**A target heat capacity at 300 K among crystals of the CsCl type**

We're looking through 10 crystals of the CsCl type for a heat capacity at 300 K of 22.50 J/(K·mol of atoms), with a tolerance of 0.20 J/(K·mol of atoms). The heat capacity at 300 K of each candidate is calculated with PET-OMAD-S in UPET as we go.

We can write down the mean nearest-neighbour distance for each candidate, since earlier calculations already give it:

\begin{tabular}{lr}
\hline
candidate & mean nearest-neighbour distance (Å) \\
\hline
MgAu & 2.82 \\
ScCu & 2.78 \\
MgAg & 2.84 \\
ZrRu & 2.80 \\
TiBe & 2.52 \\
YAl & 3.09 \\
CrW & 2.59 \\
LiTl & 2.96 \\
WMo & 2.72 \\
BeRh & 2.38 \\
\hline
\end{tabular}

Going by earlier results for crystals of the CsCl type, those whose mean nearest-neighbour distance is larger mostly have a heat capacity at 300 K that is higher. That steers the next pick.

Starting with ScCu, we get a heat capacity at 300 K of 24.28 J/(K·mol of atoms).

That is too high, so a crystal with a smaller mean nearest-neighbour distance comes next: CrW, with a mean nearest-neighbour distance of 2.59 Å. It gives 23.08 J/(K·mol of atoms).

Taking a straight line through the last two results, the target lands at a mean nearest-neighbour distance near 2.50 Å, so we try TiBe, at 2.52 Å, and get 19.59 J/(K·mol of atoms).

So this is where the search ends up after three runs. From the results so far and the rule we used to steer it, the crystal we want should have a mean nearest-neighbour distance between 2.52 Å and 2.59 Å, with 22.50 J/(K·mol of atoms) as the goal. None of the candidates we haven't tried yet falls inside that range. The closest result was for CrW, at 23.08 J/(K·mol of atoms).